The aim of this search is to find the thickness of a film with (001) faces at which the mean nearest-neighbour distance of WB (Cmcm) reaches 2.0496 Å, within 0.0008 Å. Each setting is checked by a calculation with PET-MAD-S 1.6 in UPET 0.3.1. Calculations are limited to a fixed set of settings, namely 6.2, 7.8, 9.3 and 10.9 Å.

A first calculation at 6.2 Å yields 2.0407 Å.

With the starting setting at the edge of what is available and its result below the target, the search can only proceed in one direction. It moves to 7.8 Å, where the calculation returns 2.0477 Å.

Continuing in the same direction, which proved correct but insufficient, the run at 10.9 Å yields 2.0570 Å.

Since the results at 7.8 Å and 10.9 Å bracket the target, the workflow continues at 9.3 Å, which lies between them, and obtains 2.0502 Å.

This result lies within the tolerance around the target of 2.0496 Å, so the search stops here after four runs.